A target mean nearest-neighbour distance of 1.898 Å for WMoO6 (P4/mmm), within 0.002 Å, is approached by varying the pressure, with each run computed using vdW-DF-cx in SIESTA. The accessible settings were limited to 0, 4, 8 and 16 GPa, and no intermediate values were considered.

At 0 GPa, a value of 1.908 Å is obtained. 8 GPa was tried next, because the value so far was too high and pressure usually brings the atoms closer together. It gave 1.887 Å. Linear estimation based on the last two runs gives a setting of about 3.8 GPa. The run at 4 GPa, the closest available, results in 1.897 Å. The result falls within the tolerance, and the search was terminated at this point.